### Finding the strain along [010] under uniaxial stress that gives Ga6Bi5Sb (Cm) a chosen volume per atom

The volume per atom of Ga6Bi5Sb (Cm) is to be brought to 30.50 Å³, within 0.03 Å³, by choosing the strain along [010] under uniaxial stress. PBEsol calculations in GPAW are used. Runs can be made at -4.5, -3, -1.5 and 0 % only.

The first run is made at 0 %. The result is 31.11 Å³. So far the value was too high. The search moved to -3 % because stretching a crystal usually gives it more volume. This run gave 30.68 Å³.

A straight line through the last two runs reaches the target at about -4.3 %. The nearest available setting is -4.5 %. It gives 30.49 Å³. This is close enough to the target. The search took three runs in all.